### Reaching a set transverse strain in GeB12C2 (Cm) by changing the strain along [001] under uniaxial stress

The question is at which strain along [001] under uniaxial stress the transverse strain of GeB12C2 (Cm) reaches 0.485 %, within 0.060 %. We answer it with PBEsol calculations in GPAW. The available runs are at -2.4, -1.2, +1.2 and +2.4 % only.

The first run, at +2.4 %, gives −0.538 %. So far the result is too low. The physics helps here: a crystal that is stretched in one direction usually shrinks across it. Following that, we run −1.2 % and obtain 0.291 %. Fit a straight line to the last two results and the target lands at roughly −2.0 %. At −2.4 %, the nearest setting, we get 0.598 %. So the search ends without a match. −2.4 % and −1.2 % are adjacent settings that bracket 0.485 %, but neither is close enough. Of the two, −2.4 % is closer, giving 0.598 %. A linear estimate puts the crossing at about −2.0 %.